Which of 12 films that contain tantalum comes to an electron affinity of 2.6 eV, within 0.1 eV, was determined through successive PBE calculations in SIESTA, one candidate per run. Earlier calculations give the band gap for each candidate, as shown below.

```
candidate          crystal structure                    film  band gap (eV)
ScTaPd2Sn2(11-20)                R3m                   4.5 Å           0.24
Li2TaNbO6(11-20)                 R-3                  10.4 Å           3.14
TaAlO4(001)                     C2/m                  18.6 Å           3.76
Ta3In3Se4O8(001)                   –  8 Å, Se at the surface           0.39
LuTaO4(010)                     C2/c                  16.3 Å           3.43
YTaO4(001)                    P2_1/c                   7.5 Å           3.92
MgTa2O6(001)                P4_2/mnm                   4.6 Å           1.63
TiTaO4(010)                     Cmmm                   3.4 Å           0.25
Ta2ZnO6(001)                      C2                  17.5 Å           3.91
LiTaO3(11-20)                    R3c                   5.2 Å           3.81
YTaPb2O6(010)                   Amm2                   9.3 Å           2.48
Ta2O5(010)                      Cmmm                  19.4 Å           0.88
```

The choice was guided by earlier results for films that contain tantalum, in which a larger band gap usually accompanied a smaller electron affinity.

The initial candidate, TaAlO4(001), has a calculated electron affinity of 3.1 eV. Since the value exceeds the target, the next candidate is YTaO4(001), whose band gap is larger at 3.92 eV. Its result is 2.0 eV. The value being too low, the search turns to LiTaO3(11-20), which has a smaller band gap (3.81 eV). Its calculated value is 2.3 eV. The search ended without a match. Taken together, the results and the rule that guided the search place the sought crystal at a band gap between 3.76 eV and 3.81 eV, yet none of the remaining candidates falls within that interval. The closest value obtained was that of LiTaO3(11-20), at 2.3 eV.